Selecting a crystal by work function from films that contain antimony

To find which of 16 films that contain antimony has a work function of 3.668 eV within 0.060 eV, I calculated the candidates one by one using VASP at the r2SCAN level. Earlier calculations provide the following values of the mean nearest-neighbour distance for the candidates.

| candidate | crystal structure | film | mean nearest-neighbour distance (Å) |
|---|---|---|---|
| NbFeSb(110) | half-Heusler | 8.3 Å | 2.435 |
| SrCu2Sb2(100) | P4/nmm | 9.1 Å | 2.731 |
| SrHfSb2(11-20) | R-3m | 6.3 Å | 2.956 |
| MgGeSb2(11-20) | P3m1 | 6.6 Å | 2.652 |
| GaSb(100) | I-4m2 | 16.3 Å | 2.804 |
| B3SbAs2(010) | Imm2 | 5.2 Å | 2.101 |
| RhSb3(110) | Im-3 | 16.3 Å | 2.596 |
| YSb(001) | rock salt | 9.2 Å | 3.054 |
| GaIn2Sb2As(010) | Imm2 | 5.7 Å | 2.810 |
| OsSb2(100) | Pnnm | 6.0 Å | 2.552 |
| VGe2Sb(11-20) | R3m | 5.5 Å | 2.513 |
| SbAs(11-20) | R3m | 18.3 Å | 2.647 |
| GeSb2Te2Se2(10-11) | R-3m | 7.1 Å | 2.631 |
| Al2SbN(110) | – | 9 Å, N at the surface | 2.153 |
| BSb(110) | zinc blende | 5.5 Å | 2.250 |
| ThSb(001) | rock salt | 15.7 Å | 3.138 |

The choice was guided by earlier results for films that contain antimony, in which a larger mean nearest-neighbour distance mostly came with a smaller work function. A first calculation for NbFeSb(110) gave 4.161 eV. With the result too high, a larger mean nearest-neighbour distance was called for, and SrCu2Sb2(100) (2.731 Å) came next, giving 4.081 eV. To bring the value down, I chose SrHfSb2(11-20), whose mean nearest-neighbour distance is larger at 2.956 Å. Its result was 3.670 eV. That places the crystal within the tolerance, and the search among the candidates ended there.